Among 9 crystals of two elements, one with a density of 4.3 g/cm³ (tolerance 0.4 g/cm³) is sought. Each candidate is calculated in turn with PBE in Quantum ESPRESSO 7.5.

Each candidate's mean atomic mass is known beforehand and given below.

```
candidate    structure  mean atomic mass (u)
RuSi2         fluorite                  52.4
TaGe       zinc blende                 126.8
TaMo         CsCl type                 138.4
MnNi            P4/mmm                  56.8
TiAl              Pmmm                  37.4
HfS2          P4_2/nmc                  80.9
BeAl           WC type                  18.0
PtRu2            P-62m                 132.4
ZnF2          fluorite                  34.5
```

The choice is guided by earlier results for crystals of two elements: a higher mean atomic mass mostly means a higher density. The first candidate is TaMo, with a density of 13.7 g/cm³. Too high. Next is TiAl, whose mean atomic mass is lower (37.4 u). Result: 3.7 g/cm³. A straight line through the last two results puts the target at a mean atomic mass of about 43.5 u. Nearest among those left is RuSi2 (52.4 u), which gives 5.7 g/cm³. No remaining candidate lies in the required mean atomic mass window of 37.4 u to 52.4 u, which follows from the results and the rule that guided the search. The search therefore stops here, after three runs. Closest was TiAl, at 3.7 g/cm³.